At which biaxial strain in the (001) plane does the minimum direct gap of TaNbO5 (P2_1/m) come to 2.62 eV, within 0.02 eV? We answer this with PBEsol calculations in Quantum ESPRESSO. Calculations are available only at -4.5, -3, -1.5 and 0 %.

Starting at 0 %, we obtain 2.75 eV. At the extreme setting the first result was too high, which leaves settings on one side only. The next run, at -3 %, gave 2.33 eV. From the last two runs, a linear estimate puts the target at about -0.9 %. The closest available setting is -1.5 %, which gives 2.61 eV. This result lies within the tolerance, which ends the search after three runs.